We are looking among 11 crystals of space group Pmmn for one with a density of 7.363 g/cm³, give or take 0.200 g/cm³. Each candidate is calculated separately with PBE in VASP 6.6.1.

The mean atomic mass of each candidate is already known and listed here.

| candidate | mean atomic mass (u) |
|---|---|
| Al | 27.0 |
| Si3B | 23.8 |
| BBiO | 78.6 |
| GaAs | 72.3 |
| Hf | 178.5 |
| Li2H | 5.0 |
| SiB | 19.4 |
| SbH | 61.4 |
| BeB2C2 | 10.9 |
| SiB2 | 16.6 |
| NaF | 21.0 |

We can use what is known for crystals of space group Pmmn. In earlier results, those with a higher mean atomic mass mostly had a higher density, so that is how we pick. First up is SiB, which gives 2.707 g/cm³. Since that is too low, we choose BBiO, with a higher mean atomic mass of 78.6 u, and obtain 7.275 g/cm³. This is the crystal we were after, found after two runs.